Among 12 films that contain aluminium, a crystal with an ionisation energy of 5.1 eV within 0.1 eV is sought. The ionisation energy is calculated for one candidate at a time, with LDA in CP2K 2026.2. All structures had previously been relaxed using r2SCAN.

Listed below is the band gap of every candidate, as known from earlier calculations.

| candidate | crystal structure | film | band gap (eV) |
|---|---|---|---|
| AlBN2(11-20) | P3m1 | 5.7 Å | 2.45 |
| GaAlAs2(100) | Pmn2_1 | 12.2 Å | 0.98 |
| Al2In2BP5(010) | Cm | 7.7 Å | 1.20 |
| AlInAs2(100) | Pmn2_1 | 8.3 Å | 1.25 |
| Al2Ga3InSb6(010) | Cm | 19.7 Å | 0.42 |
| Sc3AlN4(010) | C2/m | 7.7 Å | 0.55 |
| ScAlN2(110) | P4/mmm | 19.3 Å | 0.91 |
| Ga3AlN4(010) | Cm | 7.9 Å | 1.89 |
| Al2GaInN4(010) | Cm | 6.5 Å | 1.60 |
| AlB2N3(010) | Cc | 12.1 Å | 2.44 |
| AlGa3PN3(010) | Cm | 8.3 Å | 1.19 |
| ScAl2InN4(11-20) | P3m1 | 6.6 Å | 1.58 |

Earlier results for films that contain aluminium show that those with a larger band gap mostly have a higher ionisation energy. For films that contain aluminium, this is used to guide the choice.

For Al2In2BP5(010), the first candidate, an ionisation energy of 5.6 eV is obtained. With the result too high, ScAlN2(110) is calculated next, as its band gap of 0.91 eV is smaller. The value obtained is 3.9 eV. By linear estimate, the target corresponds to a band gap of about 1.11 eV. The next candidate is therefore AlGa3PN3(010), whose band gap is 1.19 eV. It gives 5.3 eV. A smaller band gap is sought because the last value is too high. The candidate GaAlAs2(100) (0.98 eV) is taken and gives 5.2 eV. This is the crystal that was looked for. The search is concluded after four runs.